At what pressure does the maximum zone-centre phonon frequency without LO shift of Al2PN (P3m1) reach 655 cm⁻¹, to within 2 cm⁻¹? We answer this with calculations using PBEsol in VASP. We are restricted to the settings 0, 2.5, 5 and 7.5 GPa, and no other runs can be performed.

At 0 GPa, the starting point, the result is 642 cm⁻¹. The value from the first run, made at an extreme setting, is too low. Because no setting lies further out on that side, the search must turn toward the others, and the next run, with 5 GPa, gives 668 cm⁻¹. From a linear estimate through the last two runs, the target should lie near 2.5 GPa. The closest setting on offer is 2.5 GPa, which gives 655 cm⁻¹. The result lies within the tolerance, and the search for 655 cm⁻¹ is complete after three runs.